### InCuBr4 (C2/m) and the pressure needed for a target lattice parameter b

This search asks which pressure gives InCuBr4 (C2/m) a lattice parameter b of 3.7996 Å, to within 0.0010 Å. Each step is a SevenNet-l3i5+D3(BJ) calculation in SevenNet 0.13.0. Each candidate setting must come from this list: 0, 0.5, 1, 1.5 and 2 GPa.

We start at 0 GPa and obtain 3.8094 Å.

The current value is too high. It is known that pressure usually shortens the lattice parameters, so the search shifts to 0.5 GPa and finds 3.8050 Å.

A linear estimate places the target around 1.11 GPa. We take the nearest setting, 1 GPa, and obtain 3.7997 Å.

This result lies close enough to the target of 3.7996 Å, and the search ends after three runs.